Let's find, for Cu2SeS (P-6m2), the pressure at which the lattice parameter c is 17.0795 Å, allowing 0.0400 Å either way. The calculations are done with PBE in GPAW. Before guessing, remember that the setting can only be 0, 3, 6, 9 and 12 GPa, because those are the runs we are able to do.

At 6 GPa, the first calculation comes out at 16.5699 Å. With the value too low, and given that pressure usually shortens the lattice parameters, the next setting to try is 3 GPa. It gives 16.7949 Å. A straight line through the last two runs hits the target at about −0.8 GPa. The nearest available setting is 0 GPa, and there we get 17.0637 Å. Here the result is inside the tolerance, and the search is done after three runs.